Target: density of 4.090 g/cm³ for GaP (zinc blende), within 0.005 g/cm³. Setting to vary: biaxial strain in the (110) plane. Calculations with PBEsol in ABINIT. Settings are limited to -0.5, 0, +0.5 and +1 %. Other values cannot be run.

At +0.5 % the value is 4.119 g/cm³. Value too high at this point. Stretching a crystal usually lowers its density, so we try +1 % next. The run gives 4.089 g/cm³. Close enough to 4.090 g/cm³. Search done after two runs. Interpolating between runs, exactly 4.090 g/cm³ would come at about +0.983 %.